**Finding the biaxial strain in the (0001) plane that gives NiO2 (P-3m1) a chosen band gap**

At what biaxial strain in the (0001) plane does the band gap of NiO2 (P-3m1) reach 2.88 eV, to within 0.01 eV? We answer this with PBE0 calculations in VASP. Structural relaxation was carried out earlier with PBE+D3(BJ) and not repeated for these calculations. Since calculations could be done at -1, -0.5, 0, +0.5 and +1 % only, the question must be answered among these values.

Starting at 0 %, we find 2.96 eV.
The result lies above the target, and the direction is not yet known, so we add a run at +1 %. It gives 2.84 eV.
A straight line through the last two runs reaches the target at about +0.67 %. The nearest available setting is +0.5 %, which gives 2.90 eV.
Here the search finds no suitable setting. 2.88 eV falls between the results of +0.5 % and +1 %, two neighbouring settings, and both lie outside the tolerance. The closest result is that of +0.5 %, namely 2.90 eV, and a linear interpolation suggests +0.67 %.

Here, in the order they were made, are all the runs discussed above.

```
strain (%)  band gap (eV)
0                    2.96
1                    2.84
0.5                  2.90
```